The electron affinity of 12 films that contain gallium is calculated one candidate at a time, with HSEsol in VASP, until one reaches 3.705 eV within 0.100 eV. The crystal structures had been relaxed with PBEsol before these calculations. The table gives the band gap of every candidate from earlier calculations.

\begin{tabular}{lrrr}
\hline
candidate & crystal structure & film & band gap (eV) \\
\hline
Ga3AlN4(010) & Cm & 4.7 Å & 2.679 \\
GaInBP3(11-20) & P3m1 & 7.5 Å & 1.519 \\
Y2ScGaN4(010) & Cm & 8.1 Å & 1.409 \\
Sc2Ga3N5(110) & – & 8 Å, Sc at the surface & 1.526 \\
Ga2In2SbAsN2(11-20) & – & 7 Å, Sb at the surface & 0.437 \\
GaAs(110) & zinc blende & 12.1 Å & 1.486 \\
Sc2AlGaN4(11-20) & P3m1 & 8.3 Å & 3.146 \\
AlGaInAs3(11-20) & P3m1 & 10.3 Å & 1.367 \\
ScAl2Ga3N6(10-10) & P31m & 14.5 Å & 3.582 \\
AlGaPN(11-20) & P3m1 & 8.7 Å & 1.593 \\
GaAlSb2(11-20) & R3m & 6.5 Å & 0.298 \\
GaCuSe2(110) & I-42d & 7.9 Å & 2.076 \\
\hline
\end{tabular}

For films that contain gallium, earlier results link a larger band gap to a smaller electron affinity in most cases. The choice follows this rule.

The first candidate is GaAlSb2(11-20), with an electron affinity of 4.838 eV. This is too high, so the next candidate has a larger band gap: GaInBP3(11-20), with 1.519 eV. It gives 4.019 eV. The last two results, joined by a straight line, suggest a band gap of about 1.987 eV. The nearest candidate still available is GaCuSe2(110) at 2.076 eV. It gives 3.861 eV. Following a linear estimate, the target should lie at a band gap of about 2.626 eV. No remaining crystal is closer to this than Ga3AlN4(010), at 2.679 eV. Its result is 3.663 eV. This is within the tolerance, and the search stops at this crystal after four runs.